# BeFeNi2 (P4/mmm): adjusting biaxial strain in the (001) plane to reach a given Fermi velocity

At what biaxial strain in the (001) plane does the Fermi velocity of BeFeNi2 (P4/mmm) reach 4.094 ×10⁵ m/s, within 0.010 ×10⁵ m/s? We answer this with PBE calculations in VASP 6.6.1. Only 0, +0.75, +1.5 and +2.25 % can be used as settings for the runs.

Starting at 0 %, we obtain 4.156 ×10⁵ m/s.

Starting from an extreme setting gave a value above the target. That leaves only the settings on one side, and +1.5 % comes next, at 4.008 ×10⁵ m/s.

From the last two runs, a linear estimate gives roughly +0.63 %. The run at +0.75 %, the closest available, yields 4.091 ×10⁵ m/s.

That is within the tolerance of the target, so the search stops here.